The task is to pick out, from 8 films with (001) faces that contain nitrogen, a crystal whose surface energy is 1.824 J/m² within 0.070 J/m². Each candidate is calculated in turn with LDA, using CP2K 2026.2. From earlier calculations, the mean nearest-neighbour distance of each candidate is already known. Here they are:

| candidate | crystal structure | film | mean nearest-neighbour distance (Å) |
|---|---|---|---|
| AlGaInN3(001) | P2_1 | 9.8 Å | 1.8858 |
| ScInN2(001) | I4_1/amd | 4.5 Å | 2.1718 |
| InN(001) | rock salt | 4.7 Å | 2.2803 |
| ZrN(001) | rock salt | 6.9 Å | 2.2013 |
| Sc2InN3(001) | Immm | 9.6 Å | 2.1244 |
| Ti2N(001) | rutile | 4.5 Å | 1.9370 |
| AlN(001) | rock salt | 12.2 Å | 1.9941 |
| TiN(001) | rock salt | 8.4 Å | 2.0140 |

What helps here is that, for films with (001) faces that contain nitrogen, earlier results show a larger mean nearest-neighbour distance mostly going with a lower surface energy. I picked candidates on that basis.

1. First came Sc2InN3(001). Its surface energy came out at 2.950 J/m².
2. Too high, so the search moved to a larger mean nearest-neighbour distance. The next candidate, InN(001) with 2.2803 Å, gave 1.024 J/m².
3. From the two latest results, a straight line suggests a mean nearest-neighbour distance of roughly 2.2155 Å. Among the remaining candidates, ZrN(001) is closest with 2.2013 Å. Its result was 1.806 J/m².

Since that is close enough to 1.824 J/m², this crystal is the one the search was meant to find, and the search ends after three runs.